The task was to find which of 9 bismuth-doped crystals had a change in volume per atom of 5.17 %, within 0.10 %. The change in volume per atom was calculated with PBE+D3(BJ) in VASP for one candidate at a time.

The table below lists the distance to the site's neighbours of each candidate, taken from earlier calculations.

| candidate | crystal structure | defect | mean distance to neighbours (Å) |
|---|---|---|---|
| PtSe2 | CdI2 type | Bi-doped, +1.6% biaxial strain in the (0001) plane, cell of 27 atoms | 2.72 |
| W3MoTe4Se4 | Pmm2 | Bi-doped, cell of 24 atoms | 2.87 |
| SnPb2I6 | P3m1 | Bi-doped, cell of 36 atoms | 3.19 |
| WMo3Se2S6 | Cm | Bi-doped, cell of 24 atoms | 2.69 |
| PtSnSe3S | P3m1 | Bi-doped, cell of 24 atoms | 2.95 |
| W2SeS3 | Pmm2 | Bi-doped, cell of 24 atoms | 2.87 |
| PtSnSe2S2 | Pm | Bi-doped, cell of 24 atoms | 2.89 |
| ZrHf2TeSe5 | P3m1 | Bi-doped, cell of 36 atoms | 3.07 |
| Sn4Se5S3 | Pm | Bi-doped, cell of 24 atoms | 2.94 |

The choice was guided by earlier results for bismuth-doped crystals, in which a larger distance to the site's neighbours was mostly found together with a smaller change in volume per atom.

1. First, Bi-doped PtSnSe3S was calculated, giving a change in volume per atom of 2.05 %.
2. Because the result was too low, the search turned to a smaller distance to the site's neighbours. Bi-doped WMo3Se2S6, with a distance to the site's neighbours of 2.69 Å, gave 5.14 %.

This identified the crystal that had been sought, so no more candidates were checked.